### Picking one of the crystals that contain titanium by its maximum zone-centre phonon frequency without LO shift

The target was a maximum zone-centre phonon frequency without LO shift of 283.3 cm⁻¹, within 20.0 cm⁻¹, and the candidates were 11 crystals that contain titanium. I calculated them one at a time with PBEsol in Quantum ESPRESSO 7.5. Values of mean nearest-neighbour distance for all candidates were available from earlier calculations, as follows:

```
candidate	mean nearest-neighbour distance (Å)
HfTiPb2O6 (Pmm2)	2.0390
ZrTiO4 (I-4m2)	1.9786
ZrTiSn2O6 (P4/mmm)	2.1374
Sr2TiSnO6 (I4/m)	2.0868
Ti3InGe (Pm-3m)	2.5229
TiWAs2 (Imm2)	2.5375
TiVC (P4/nmm)	2.0095
TiPb2O4 (I4/mmm)	2.1162
HfTiN2 (P4/mmm)	2.1836
TiAs (NiAs type)	2.5792
MgTiO3 (P4mm)	1.8758
```

For crystals that contain titanium, a larger mean nearest-neighbour distance had mostly gone with a lower maximum zone-centre phonon frequency without LO shift in earlier results. I chose candidates with that in mind.

I started with ZrTiO4, which gave 656.1 cm⁻¹.

Too high, so I moved to a larger mean nearest-neighbour distance and tried Ti3InGe, whose mean nearest-neighbour distance is 2.5229 Å. The result was 479.4 cm⁻¹.

That was too high, so I took a crystal with a larger mean nearest-neighbour distance next: TiAs, with a mean nearest-neighbour distance of 2.5792 Å. It gave 283.7 cm⁻¹.

Since that was close enough to 283.3 cm⁻¹, this crystal was the one sought.